**CdCl2 (R-3m): finding the number of layers that gives a chosen band gap**

I looked for the number of layers at which the band gap of CdCl2 (R-3m) hits 3.47 eV (tolerance 0.02 eV), using LDA in VASP. Geometries come from an earlier relaxation with PBE+D3(BJ). Runs are only available at 1, 2, 3 and 4 layers.

At 3 layers the result is 3.35 eV. That is too low, and one run doesn't tell which way to go, so I tried 4 layers: 3.27 eV. The step went the wrong way. At 2 layers, on the other side, I get 3.46 eV. That meets the target of 3.47 eV within the tolerance, so no further runs are needed.